Suppose we need the ionisation energy of SiGe (zinc blende) to be 4.59 eV, to within 0.01 eV. At which thickness of a hydrogen-capped film with (110) faces does that happen? Calculations with LDA in VASP 6.6.1 can tell us. The structures used here were relaxed beforehand with a different method, PBEsol. Before you choose, check which settings are available. The calculations exist only for 5.9, 7.9, 9.8 and 11.8 Å.

To begin, a run at 5.9 Å yields 4.83 eV. With the first run at the end of the range and its value too high, the settings on one side are all that is left. The run with 7.9 Å gives 4.70 eV. That moved toward the target but fell short. The next run is at 9.8 Å, further along, and gives 4.63 eV. Right direction, not far enough. So the next setting is 11.8 Å, and the result is 4.59 eV. This result is close enough to the target of 4.59 eV, and the search stops here after four runs.

To keep track of what we did, the next table gathers each run in the order it was made.

```
thickness (Å)  ionisation energy (eV)
5.9                              4.83
7.9                              4.70
9.8                              4.63
11.8                             4.59
```